## Searching crystals that contain gallium for a target volume per atom

Among 13 crystals that contain gallium, we look for a volume per atom of 22.8 Å³ within 0.7 Å³, computing each candidate with r2SCAN+D3(BJ)-ATM in the unnamed plane-wave code. The mean atomic mass is already known for every candidate. The table lists it:

```
candidate       structure  mean atomic mass (u)
YGa3O6                 R3                    39
Ga2SeS2             P-3m1                    57
Al3GaSb2AsP            Pm                    63
GaS                P6_3mc                    51
Ga3InAsP3            Amm2                    61
AlGaTeSe2             R3m                    76
GaInSbP               R3m                    84
Ga5In3Te2Se2S4       P3m1                    77
GaN              wurtzite                    42
GaTeCl               Pnnm                    78
Ga2In2BiSbAs2          Pm                   106
Ga7AsP6                Cm                    53
Ga3InTe2Se2          P3m1                    92
```

The choice follows a trend seen in earlier results for crystals that contain gallium. Those with a higher mean atomic mass mostly also have a larger volume per atom.

The search opens with GaN. Its volume per atom is 11.3 Å³. The result lies below the target. We move to a higher mean atomic mass and choose GaTeCl (78 u), which yields 29.1 Å³. A linear estimate from the last two results places the target near a mean atomic mass of 65 u. We take Al3GaSb2AsP, the closest remaining candidate at 63 u, and obtain 24.9 Å³. The last two results define a line that meets the target at a mean atomic mass of roughly 56 u. We choose Ga2SeS2, with 57 u, and get 22.6 Å³. That is within the tolerance, so the search has found its crystal.